The maximum zone-centre phonon frequency without LO shift of NaLaZr2O6 (Imm2) depends on the biaxial strain in the (001) plane. We look for the biaxial strain in the (001) plane that gives 758.0 cm⁻¹, within 2.0 cm⁻¹. For this we run PBEsol calculations in the unnamed code. Settings in between cannot be run. The allowed settings are 0, +1.2, +2.4 and +3.6 %.

We start at 0 %. The result is 779.6 cm⁻¹. The first run sits at one end of the available settings. Its value is too high. Settings on one side remain to be tried. Next comes +1.2 %, with a result of 768.8 cm⁻¹. A linear estimate from the last two runs points to about +2.4 %. We take the nearest setting, +2.4 %. The result is 758.4 cm⁻¹. This result matches 758.0 cm⁻¹ within the tolerance. So the search is complete.